The question here is at which biaxial strain in the (0001) plane the density of AlAsO4 (P3_121) reaches 3.031 g/cm³, within 0.009 g/cm³. We'll answer it with PBE calculations in GPAW. The runs are limited to 0, +1, +2 and +3 %, with nothing in between.

We start at 0 % and get 3.150 g/cm³. We know that stretching a crystal usually lowers its density. With the current value too high, the sensible next step is +1 %, and that gives 3.102 g/cm³. The last step helped but fell short. Going on to +2 %, we get 3.055 g/cm³. That moved us toward the target but not all the way, so we push on to +3 %. It gives 3.010 g/cm³. Neither +2 % nor +3 % gets within the tolerance of the target, even though 3.031 g/cm³ falls between their results and there is no setting in between. Of the two, +3 % comes closest, at 3.010 g/cm³. Drawing a line between them, we'd expect to reach the target near +2.5 %.